Goal: find, among 10 crystals of space group P4/mmm, a crystal whose density is within 0.2 g/cm³ of 5.2 g/cm³. The density of each candidate is calculated separately with SevenNet-l3i5+D3(BJ) in SevenNet 0.13.0. Known values of mean atomic mass for all candidates:

| candidate | mean atomic mass (u) |
|---|---|
| NaN3 | 16 |
| K2CdI2F2 | 69 |
| LiGaO2 | 27 |
| MgZnO2 | 30 |
| NaLaSn2O6 | 50 |
| Ba2TaAlO6 | 58 |
| La2ScAlSe6 | 82 |
| KN3 | 20 |
| Ca2TaAlO6 | 38 |
| KLaSn2O6 | 51 |

Earlier results show a trend for crystals of space group P4/mmm. Those whose mean atomic mass is higher mostly have a higher density, and this guides the selection.

We start with Ba2TaAlO6: 7.4 g/cm³. Above target, so the search moves to MgZnO2, with a lower mean atomic mass (30 u), and obtains 5.2 g/cm³. The target of 5.2 g/cm³ is reached with MgZnO2, at 5.2 g/cm³, after two runs.